Finding the strain along [0001] under uniaxial stress at which WMo2 (CdI2 type) reaches a target density

At which strain along [0001] under uniaxial stress does the density of WMo2 (CdI2 type) reach 12.992 g/cm³, within 0.010 g/cm³? Calculations with PET-OMat-S in UPET answer this. Calculations can be done at -1.5, 0, +1.5 and +3 % and at no other setting.

The first value, obtained at 0 %, is 13.067 g/cm³.
It is known that stretching a crystal usually lowers its density. With the current value too high, the search continues at +3 %, which yields 12.928 g/cm³.
The last two runs, joined by a straight line, point to about +1.6 %. At +1.5 %, the nearest setting available, the result is 12.997 g/cm³.
The search ends here, after three runs: +1.5 % gives 12.997 g/cm³, close enough to 12.992 g/cm³.